## Selection among crystals that contain barium by minimum direct gap

This section searches 13 crystals that contain barium for a minimum direct gap of 7.0 eV within 0.1 eV, calculating one candidate after another with PBEsol in the unnamed code.

For each candidate, the formation energy is available from earlier calculations. The values are these:

| candidate | structure | formation energy (eV/atom) |
|---|---|---|
| BaTi2PbO6 | R3m | -2.802 |
| Ba4CdO5 | I4/m | -2.242 |
| Ba2Ti3PbO9 | P4/mmm | -2.937 |
| BaBiAsO6 | P312 | -1.618 |
| BaHf2SnO6 | P4/mmm | -2.926 |
| Ba2CdAs2 | Cmc2_1 | -0.969 |
| BaSrO2 | P4/mmm | -2.658 |
| BaZrO3 | cubic perovskite | -3.381 |
| Ba2Ca3As2O2 | I4/mmm | -1.826 |
| BaZr2PbO6 | I-42m | -2.948 |
| BaTiAl2O6 | R32 | -2.779 |
| BaMgF4 | Cmc2_1 | -3.721 |
| Ba3ZrTi2O9 | P-3m1 | -3.275 |

Earlier results for crystals that contain barium show that those with a higher formation energy mostly have a smaller minimum direct gap. This guides the choice of the next candidate. The first run, on Ba2Ca3As2O2, yields 1.1 eV. The result falls short of the target. The next candidate has a lower formation energy: BaMgF4 (-3.721 eV/atom), giving 7.0 eV. This is the crystal sought. The search is complete after two runs.